In this exercise we ask at which pressure the density of HfN (NiAs type) reaches 14.03 g/cm³, within 0.04 g/cm³. We answer it with PBE calculations in CP2K. Only the settings 0, 5, 10 and 15 GPa are open to us, so we work with these.

Our first try is at 0 GPa, and it comes out at 13.76 g/cm³.

The current value is too low, and pressure raises the density. Both together point to 5 GPa as the next setting. Running it gives 14.01 g/cm³.

That is close enough to the target of 14.03 g/cm³, and we can stop.